Tuning the volume per atom of TiTaW6 (Pmmm) by biaxial strain in the (001) plane

The aim was to find the biaxial strain in the (001) plane at which the volume per atom of TiTaW6 (Pmmm) came to 16.09 Å³, within 0.02 Å³. The runs used PET-MAD-S 1.6 in UPET. Only a fixed set of settings was available for the simulations: -0.8, 0, +0.8 and +1.6 %.

The first run, at 0 %, gave 16.22 Å³. The value so far was too high. Since stretching a crystal usually gives it more volume, the next run used -0.8 %, which gave 16.09 Å³. The value was within the tolerance of the target, which ended the search after two runs.